## Finding the biaxial strain in the (001) plane at which Hf5NbC6 (C2/m) has the wanted in-plane stress

For Hf5NbC6 (C2/m), the task is to tune the biaxial strain in the (001) plane until the in-plane stress is 5.85 GPa, within 1.00 GPa. Each setting is calculated with PBE in VASP 6.6.1. Only the settings -2, -1, +1 and +2 % are available for runs.

The search begins at -2 %, with a result of -12.02 GPa. Our current value was too low. Physics helps here: more stretching needs more tensile stress. That fixes the side of the next setting, -1 %, and the run there gave -5.79 GPa. A linear estimate from the two most recent runs gives about +0.9 %. The nearest available setting is +1 %, which yields 5.37 GPa. This result is inside the tolerance, so the search is complete.